# The share of Ga replaced by Al that gives Ga2BP3 (Pm) a chosen density

For Ga2BP3 (Pm), the density depends on share of Ga replaced by Al. The aim is a value of 3.6 g/cm³, within 0.1 g/cm³. The calculations are done with PBE in VASP 6.6.1. The settings at which a calculation may be performed are restricted to 0, 25, 50, 75 and 100 %.

The first result is 2.8 g/cm³. It comes from the run at 75 %.

The value is below the target. The direction is not yet known. A second run at 25 % gives 3.5 g/cm³.

The value is close enough to the target. No further runs are needed.